### Finding a target ionisation energy among films that contain tin

To find a crystal with an ionisation energy of 4.50 eV, within 0.08 eV, candidates from a set of 9 films that contain tin are calculated one by one. The calculations use PBEsol in Quantum ESPRESSO. Earlier calculations give the band gap for every candidate, as shown in the following table.

```
candidate          crystal structure                    film  band gap (eV)
Si3Ge2Sn(100)                   Imm2         4.0 Å, H-capped          1.459
ScAuSn(110)             half-Heusler                   4.5 Å          0.324
GeSn2C(11-20)                    R3m                   3.9 Å          0.514
Zr3Sn3Se2S10(110)                  –  8 Å, Se at the surface          0.726
Sc2SnO5(001)                       –  10 Å, O at the surface          3.344
Mg2Sn3O8(100)                   C2/m                   4.9 Å          2.897
SnS(110)                        Pnma                   3.8 Å          0.864
LiSnSb(100)                   Cmc2_1                   6.4 Å          0.320
SiSn3(11-20)                    P3m1         6.6 Å, H-capped          1.627
```

For films that contain tin, the band gap and the ionisation energy have mostly risen together in earlier results. Those with a larger band gap tend to have a higher ionisation energy, and this guides the choice. The search begins with SnS(110), which gives 5.16 eV. Too high, so the next choice is LiSnSb(100), whose band gap is smaller (0.320 eV). The result is 3.97 eV. A linear estimate from the last two results places the target near a band gap of 0.562 eV. The closest remaining candidate is GeSn2C(11-20), at 0.514 eV. It gives 4.60 eV. By a linear estimate from the last two results, the target corresponds to a band gap near 0.483 eV. The closest remaining candidate is ScAuSn(110) (0.324 eV), which yields 4.15 eV. The closest result in this search was 4.60 eV, for GeSn2C(11-20). According to the results and the rule used to choose candidates, the wanted crystal would need a band gap between 0.324 eV and 0.514 eV. Among the candidates not yet tried, none lies in that range, so the search closes without a match.